Worked exercise: using LDA in VASP 6.6.1, determine the strain along [0001] under uniaxial stress for which the volume per atom of Zn2GeSnO6 (R3) equals 10.300 Å³ to within 0.009 Å³. We are restricted to the settings -1, 0, +1 and +2 %, since runs are possible at these and at no others.

The first run, at +1 %, gives 10.414 Å³. It is known that stretching a crystal usually gives it more volume. With the present result too high, that points us towards 0 %, and the calculation there gives 10.354 Å³. The straight line through the last pair of points crosses the target at about -0.9 %, so the next run is at -1 %, the nearest setting. It yields 10.296 Å³. The value is now close enough to 10.300 Å³, and no further runs are needed.